The question here was which of the 14 crystals of space group I4/mmm reaches a formation energy of -1.48 eV/atom to within 0.09 eV/atom. I used MACE-MPA-0 in MACE 0.3.16 and calculated the candidates one after the other.

For each candidate, the mean nearest-neighbour distance is known from earlier calculations, as shown in the following table.

| candidate | mean nearest-neighbour distance (Å) |
|---|---|
| K2Na2H3Cl | 2.58 |
| Ca2InPO2 | 2.36 |
| Al2Cu | 2.63 |
| TiGa3 | 2.67 |
| Sr2CuCl2O2 | 2.44 |
| V4Pd5 | 2.68 |
| BaReBiSb | 3.03 |
| AgAs2 | 2.82 |
| Sc5MnAl2C2 | 2.34 |
| Hf3Ti2O10 | 2.15 |
| Pd8Mo | 2.73 |
| Zr2MoN3 | 2.23 |
| Hf5C2N3 | 2.26 |
| CaPd2Si2 | 2.58 |

Earlier results for crystals of space group I4/mmm show that those with a larger mean nearest-neighbour distance mostly have a higher formation energy. I used this to guide my choice.

The first candidate I calculated was Al2Cu, and its formation energy came out as -0.09 eV/atom. Since the result was above the target, I moved to a smaller mean nearest-neighbour distance and tried Hf5C2N3 (2.26 Å), which gave -1.53 eV/atom. I took this crystal as the answer, having made two runs.